## Finding the biaxial strain in the (11-20) plane that gives CdSe (wurtzite) the mean nearest-neighbour distance we want

We now use VASP 6.6.1 and PBEsol to find out at what biaxial strain in the (11-20) plane the mean nearest-neighbour distance of CdSe (wurtzite) comes to 2.6317 Å, allowing a tolerance of 0.0007 Å. You cannot pick any setting you like, though. A run can be carried out at -1.5, -1, -0.5 and 0 % only.

At -1.5 %, the first run comes out at 2.6219 Å. So far the value is too low. Since stretching a crystal usually moves its atoms apart, the next setting to try is -1 %, which gives 2.6264 Å. The last two runs define a straight line, which crosses the target near -0.41 %. The closest setting on offer is -0.5 %. It gives 2.6312 Å. That is close enough to the target of 2.6317 Å, and we can stop.